# Finding the pressure that gives Hf5Al2C3 (R-3m) a chosen mean nearest-neighbour distance

The task is to find the pressure at which Hf5Al2C3 (R-3m) has a mean nearest-neighbour distance of 2.393 Å, within 0.002 Å, using PBE in VASP. Calculations are available only at 0, 4, 8 and 12 GPa.

A first run at 0 GPa yields 2.411 Å. So far the result is too high, and pressure usually brings the atoms closer together. The search therefore continues with 8 GPa, giving 2.377 Å. The last two runs, joined by a straight line, point to about 4.2 GPa. At 4 GPa, the nearest available setting, the value is 2.393 Å. This meets the target of 2.393 Å within the tolerance after three runs.

The table below lists all runs in the order in which they were made.

```
pressure (GPa)	mean nearest-neighbour distance (Å)
0	2.411
8	2.377
4	2.393
```